### Search over share of Ba replaced by Sr for a target mean nearest-neighbour distance of BaCl2 (P-62m)

The aim is a mean nearest-neighbour distance of 3.12 Å for BaCl2 (P-62m), within 0.01 Å, and the share of Ba replaced by Sr needed for it is determined by calculation (PBEsol, Quantum ESPRESSO 7.5). Calculations can be carried out only at the following settings: 0, 33.3, 66.7 and 100 %.

A first run was made at 66.7 %, giving 3.01 Å.

As the value is too low and the direction could not yet be judged, a second run was carried out at 0 %. A value of 3.12 Å was obtained.

The value is accepted, since it falls within the tolerance of the target. The search ends after two runs.